The aim is to find the share of Ga replaced by Al at which the density of GaSb (zinc blende) reaches 4.18 g/cm³, to within 0.07 g/cm³. This is determined from calculations with PBEsol in VASP. The settings open to calculation are limited to 0, 25, 50, 75 and 100 %.

At 75 %, the first calculation gives 4.54 g/cm³.

The value is above the target. One run alone does not indicate the direction, so a second is made at 25 %, giving 5.22 g/cm³.

That step took the value further from the target. Trying the other side, at 100 %, gives 4.21 g/cm³.

This meets the target within the tolerance, so the search is complete after three runs.